The aim is to find, among 8 crystals of the WC type, one with a lattice parameter c of 2.649 Å, within 0.030 Å. Candidates are calculated one after the other with GFN1-xTB in tblite 0.8.0. For each candidate, the mean atomic mass is known in advance. The table lists it.

```
candidate,mean atomic mass (u)
TiS,40
BP,21
TiC,30
BN,12
TiSe,63
GeC,42
VC,31
InP,73
```

Earlier results for crystals of the WC type show that those with a higher mean atomic mass mostly have a larger lattice parameter c. This guides the choice of candidates.

The calculation for GeC comes first and yields 2.811 Å. Above target, so the next candidate is VC, with a lower mean atomic mass of 31 u. It gives 2.645 Å. The search ends with this crystal.